# Biaxial strain in the (001) plane as a means of setting the density of AgGaS2 (I-42d)

At which biaxial strain in the (001) plane does the density of AgGaS2 (I-42d) attain 4.55 g/cm³, within a tolerance of 0.01 g/cm³? This question is addressed by MACE-MPA-0 calculations in MACE 0.3.16. The set of settings at which runs were possible comprises -4.5, -3, -1.5 and 0 % and no others.

At 0 %, the first result is 4.52 g/cm³. The current value is too low. As stretching a crystal usually lowers its density, the appropriate next setting is −1.5 %, for which the calculation returned 4.55 g/cm³. The result agrees with the target of 4.55 g/cm³ within the tolerance, which concludes the search.